The search covers 9 crystals that contain silicon, of which one with a formation energy of -0.62 eV/atom, to within 0.03 eV/atom, is required. Each candidate is calculated individually with PBEsol in SIESTA 5.4.2.

The volume per atom of each candidate is known from earlier calculations and is listed below.

```
candidate    structure  volume per atom (Å³)
Si9Sn5            Imm2                  25.0
SiGe          wurtzite                  21.7
Ba2Si3Ge        C222_1                  25.6
HfNi2Si           Pmma                  13.2
Zr3HfSi4            Pm                  17.2
NiPtSiGe        Pmn2_1                  14.2
ZrTaSiC            R3m                  14.7
ZrTi3Si2Ge2       Pmmm                  15.8
Ga4Si2SeS          I-4                  22.6
```

Among crystals that contain silicon, a larger volume per atom has in earlier results mostly gone together with a higher formation energy. The search draws on this tendency. For Ba2Si3Ge, the first candidate, the calculation yields -0.51 eV/atom. The result lies above the target. A candidate with a smaller volume per atom is therefore selected, namely Si9Sn5, at 25.0 Å³, and its calculation yields 0.13 eV/atom. The result for Si9Sn5 has moved away from the target, contrary to the rule of thumb, which indicates that the volume per atom is not the only factor involved. The search nonetheless continues. Being too high, this value points to a crystal with a smaller volume per atom. NiPtSiGe, with 14.2 Å³, is calculated next and gives -0.49 eV/atom. This result is too high, so a crystal with a smaller volume per atom is taken next: HfNi2Si, with a volume per atom of 13.2 Å³. It gives -0.64 eV/atom. This crystal is therefore the one sought, and the search ends.